At which biaxial strain in the (100) plane does the density of ScGaN2 (P4/mmm) come to 5.409 g/cm³, within 0.006 g/cm³? We answer this with PBE calculations in Quantum ESPRESSO. Runs are available at -0.5, 0, +0.5 and +1 % and at no other setting.

Our first run uses +0.5 % and returns 5.454 g/cm³.

With the value too high, the study turns to the side that the physics favours, because stretching a crystal usually lowers its density. It runs +1 % and obtains 5.412 g/cm³. That meets the target of 5.409 g/cm³: +1 % gives 5.412 g/cm³, and the search ends after two runs.